Which of 8 crystals of space group R-3c has a band gap of 4.27 eV, to within 0.10 eV? Candidates are calculated one after another with optB88-vdW in VASP 6.6.1. The calculations start from structures that had already been relaxed at the r2SCAN level. The values of the mean atomic mass, known beforehand for all candidates, are given in the table below.

```
candidate  mean atomic mass (u)
YScO3                        36
GaBO3                        26
Ga2O3                        37
InBO3                        35
LaFeO3                       49
ScBO3                        21
AlBO3                        17
Al2O3                        20
```

Previous results for crystals of space group R-3c suggest that the band gap is mostly smaller when the mean atomic mass is higher, and the candidates are chosen accordingly.

For the first candidate, Al2O3, the calculation yields 6.45 eV. Too high, so InBO3 is tried next, with a higher mean atomic mass of 35 u. Its result is 2.99 eV. From the last two results, a linear estimate suggests a mean atomic mass of about 29 u. The nearest candidate still available is GaBO3, with a mean atomic mass of 26 u. It returns 4.35 eV. The deviation from the target is within the tolerance, which identifies this crystal as the one sought.